Problem: find the share of F replaced by Cl at which the lattice parameter a of LiF (rock salt) reaches 4.389 Å within 0.060 Å. The lattice parameter a is calculated with r2SCAN in the unnamed code. Only the settings 0, 25, 50, 75 and 100 % can be computed.

The first run, at 50 %, gives 4.686 Å. Too high. With one point the direction is undetermined, so the next run is at 0 %: 3.990 Å. Assuming a straight line through the last two results, the target lies near 29 %. The run is made at the closest available setting, 25 %, and gives 4.387 Å. The result lies within the tolerance, so the search ends here.